### Which of the crystals of space group C2/m that contain germanium has the wanted Young's modulus: work so far

The question is which of 10 crystals of space group C2/m that contain germanium has a Young's modulus of 356 GPa, within 10 GPa. We calculate the Young's modulus with MACE-MPA-0 in MACE, one candidate at a time. Previous calculations supply the volume per atom of each candidate. They are summarised in the following table.

| candidate | volume per atom (Å³) |
|---|---|
| Pt6Si3Ge | 15.58 |
| MoSiGe | 14.49 |
| Ge2SnS3 | 21.93 |
| MnCoGe2 | 13.64 |
| Zr2Si3GeN8 | 10.69 |
| WSiGe | 14.35 |
| GeSn3O8 | 11.80 |
| GeBiSbTe4 | 31.29 |
| CoNiRuGe6 | 16.08 |
| NbMnGe4 | 15.89 |

For crystals of space group C2/m that contain germanium, previous results suggest that the volume per atom and the Young's modulus tend to move in opposite directions: a larger volume per atom mostly means a lower Young's modulus. The search makes use of this. Our first calculation was for WSiGe. Its Young's modulus is 396 GPa. Too high. We therefore moved to a larger volume per atom and took CoNiRuGe6, with 16.08 Å³. It yields 90 GPa. From a linear estimate through the last two points, the target corresponds to a volume per atom near 14.58 Å³. The closest candidate left is MoSiGe, at 14.49 Å³, which yields 352 GPa. This crystal is the one we were looking for, so the search stops here.